# Adjusting the shear strain between [110] and [001] to set the minimum direct gap of AlB3N4 (P-43m)

Using PBEsol in GPAW 26.7.0, we look for the shear strain between [110] and [001] that gives AlB3N4 (P-43m) a minimum direct gap of 3.296 eV, within 0.010 eV. Only a discrete set of settings can be examined here, namely 0, +1.12, +2.25 and +3.38 %.

Starting at 0 %, we find 3.425 eV. A value that is too high at the very edge of the range leaves only one side to search. Of the settings on that side, +1.12 % comes next. It gives 3.365 eV. A straight line through the last two runs reaches the target at about +2.4 %. The nearest setting available is +2.25 %, which gives 3.301 eV. This lies within the tolerance of the target, so the search ends after three runs.